At which thickness of a film with (11-20) faces does the work function of CoNi (WC type) reach 4.544 eV, within 0.004 eV? I answer this question with PBEsol calculations in Quantum ESPRESSO. For this question, I am limited to 3.7, 4.9, 6.1 and 7.4 Å.

I begin at 3.7 Å, which gives 4.658 eV. At the extreme setting I started from, the result was too high. With just one direction left open, 4.9 Å is next, and it gives 4.573 eV.

The direction was right and the step too small. At 6.1 Å, further on, the value is 4.544 eV. This is within the tolerance, so the search ends here.